The question is which of 15 crystals of two elements has a transverse speed of sound of 2.463 km/s, within 0.090 km/s. The transverse speed of sound is calculated for one candidate at a time with PBEsol in the unnamed plane-wave code. For each candidate, mean nearest-neighbour distance is already known from earlier calculations and is listed here:

| candidate | structure | mean nearest-neighbour distance (Å) |
|---|---|---|
| Ru3Si2 | P-3m1 | 2.4179 |
| SiGe | zinc blende | 2.3990 |
| CuPt8 | I4/mmm | 2.7023 |
| AlAs | wurtzite | 2.4546 |
| ScIn3 | Cu3Au type | 3.1478 |
| Ti2N | rutile | 2.0581 |
| WO3 | P4/nmm | 1.8254 |
| TaSi2 | P6_222 | 2.5646 |
| ReGe2 | I4/mmm | 2.6755 |
| NbPt3 | P6_3/mmc | 2.7471 |
| SiSn | Pmm2 | 2.5495 |
| TiRh7 | Fm-3m | 2.6786 |
| ZrZn2 | cubic Laves | 2.7214 |
| Th2Pd | I4/mcm | 3.0251 |
| Cu2Ir | CdI2 type | 2.5405 |

For crystals of two elements, earlier results show that a larger mean nearest-neighbour distance mostly goes with a lower transverse speed of sound. This was used to guide the choice.

1. For Ru3Si2, taken as the first candidate, 2.853 km/s is obtained.
2. To bring the result down, TaSi2 was tried, having a larger mean nearest-neighbour distance of 2.5646 Å. It gives 4.072 km/s.
3. Contrary to the rule of thumb, TaSi2 moved the result away from the target. Mean nearest-neighbour distance alone does not decide the outcome, and the search goes on. As the result is above the target, ScIn3 was chosen next for its larger mean nearest-neighbour distance (3.1478 Å). This gives 1.921 km/s.
4. The linear estimate based on the last two points gives a mean nearest-neighbour distance of about 3.0008 Å. Among the candidates not yet calculated, Th2Pd is closest at 3.0251 Å. It gives 1.391 km/s.
5. Against expectation from mean nearest-neighbour distance, the result for Th2Pd is further off. Thus mean nearest-neighbour distance is not all that counts, and the search proceeds. As the result is below the target, ReGe2 was chosen next for its smaller mean nearest-neighbour distance (2.6755 Å). This gives 2.777 km/s.
6. From a straight line through the two most recent results, a mean nearest-neighbour distance of about 2.7547 Å is expected to meet the target. NbPt3, with 2.7471 Å, is nearest among those left and yields 2.438 km/s.

The target is met by NbPt3, which gives 2.438 km/s. In total, six runs were needed.